Which of 12 single layers that contain iodine has an electron affinity of 3.79 eV, within 0.04 eV? We calculate the electron affinity with LDA in GPAW, one candidate at a time. The structures used here come from an earlier relaxation with PBE+D3(BJ).

The table lists the band gap for each candidate. These values come from earlier calculations.

\begin{tabular}{lr}
\hline
candidate & band gap (eV) \\
\hline
NbIBrO & 0.69 \\
SnPb3I8 & 2.09 \\
YBiI6 & 2.97 \\
YIO & 3.38 \\
MgZnI4 & 1.93 \\
BiSbSe2I2 & 1.44 \\
MgHgI4 & 1.92 \\
PbI2 & 2.50 \\
BiSbI6 & 2.21 \\
CdPbI4 & 2.35 \\
Sb2SeSI2 & 1.61 \\
TeI & 0.63 \\
\hline
\end{tabular}

Earlier results for single layers that contain iodine give a useful rule. A larger band gap mostly comes with a smaller electron affinity. So the band gap guides the choice. First candidate: SnPb3I8. Result: 4.14 eV. Above the target. Next candidate: PbI2, with a larger band gap of 2.50 eV. Result: 3.79 eV. The result is within the tolerance of the target. We have found the crystal.